There are 12 films with (010) faces to choose from. We want an ionisation energy of 5.3 eV, with a tolerance of 0.1 eV. GPAW computes one candidate at a time with PBEsol.

Earlier calculations give the mean nearest-neighbour distance of each candidate. The table lists these values.

| candidate | crystal structure | film | mean nearest-neighbour distance (Å) |
|---|---|---|---|
| Cd5HgTe3Se3(010) | Cm | 6.7 Å | 2.64 |
| Al5As3P2(010) | Cm | 7.9 Å | 2.37 |
| AlGa4As5(010) | Cm | 8.1 Å | 2.45 |
| Ca2SnO4(010) | Pbam | 4.8 Å | 2.10 |
| KCSN(010) | Pbcm | 13.1 Å | 1.71 |
| Sn2Pb3S5(010) | C2/m | 8.8 Å | 2.81 |
| Ta2S5(010) | Pmmn | 7.3 Å | 2.27 |
| AlIn2Sb2P(010) | Imm2 | 11.0 Å | 2.61 |
| ZrHfO4(010) | – | 7 Å, O at the surface | 2.01 |
| GeSnTe2(010) | Cm | 6.4 Å | 2.75 |
| Ga2In2SbAs3(010) | Cm | 10.6 Å | 2.53 |
| AlB2N3(010) | Cc | 4.0 Å | 1.48 |

We limit the rule to films with (010) faces. For these, earlier results show that a larger mean nearest-neighbour distance mostly means a lower ionisation energy. The next candidate is chosen accordingly.

First candidate: ZrHfO4(010), with an ionisation energy of 5.8 eV. The value is too high. We choose Ta2S5(010), whose mean nearest-neighbour distance is larger, at 2.27 Å. It returns 5.4 eV. This crystal fits. The search is complete after two runs.